This entry searches 13 crystals that contain nitrogen for a density of states near the Fermi level of 0.37 states/eV per atom within 0.02 states/eV per atom, calculating one candidate at a time by LDA in CP2K. Before these calculations I relaxed the crystal structures with a different method, rev-vdW-DF2. Each candidate's mean atomic mass is given below. These values are known before the search starts.

| candidate | structure | mean atomic mass (u) |
|---|---|---|
| BSbN2 | Pmmn | 40.15 |
| B2AsN | P3m1 | 27.64 |
| Al2InBN4 | P3m1 | 29.45 |
| B3SbN4 | Pmm2 | 26.28 |
| BSbN2 | Cmm2 | 40.15 |
| ScBN2 | C2/m | 20.95 |
| ScBN2 | Amm2 | 20.95 |
| MnPb2N2 | I4/mmm | 99.47 |
| B3SbN4 | P-6m2 | 26.28 |
| NiPb2N2 | I4/mmm | 100.22 |
| GaBSb2N4 | Pmm2 | 47.51 |
| ScBN2 | Cmm2 | 20.95 |
| CrPb2N2 | I4/mmm | 98.88 |

In earlier results for crystals that contain nitrogen, crystals with a higher mean atomic mass mostly had a higher density of states near the Fermi level. I rely on this when picking the next candidate.

The first candidate is B2AsN, and its density of states near the Fermi level comes out as 0.17 states/eV per atom. The result stays under the target, so the next candidate should have a higher mean atomic mass. For GaBSb2N4, with 47.51 u, I get 0.37 states/eV per atom. This crystal meets the target of 0.37 states/eV per atom, so the search ends here.